## Finding the share of Se replaced by I at which Pt2TeSe3 (P3m1) reaches a given lattice parameter c

At which share of Se replaced by I does the lattice parameter c of Pt2TeSe3 (P3m1) reach 10.014 Å, within 0.010 Å? Calculations with rev-vdW-DF2 in VASP 6.6.1 answer this. No setting other than 0, 3.7, 8.33 and 16.67 % can be run.

The first run, at 3.7 %, gives 10.061 Å.

This exceeds the target, but a single run cannot show the direction. At 0 %, the second run yields 10.012 Å. The result is within tolerance, which ends the search after two runs.